### Choice of strain along [010] under uniaxial stress for a target mean nearest-neighbour distance in CsGaS2 (C2/c)

The strain along [010] under uniaxial stress at which the mean nearest-neighbour distance of CsGaS2 (C2/c) equals 2.673 Å, to within 0.001 Å, is found by calculations in VASP with PBE. The set of settings for which results can be obtained is limited to -1, -0.5, 0, +0.5 and +1 %.

First run: 0 %, result 2.665 Å. The current result is too low. It is known that stretching a crystal usually moves its atoms apart. The search therefore moves to +1 %, which yields 2.672 Å. The deviation from the target 2.673 Å is within the tolerance. The search ends here.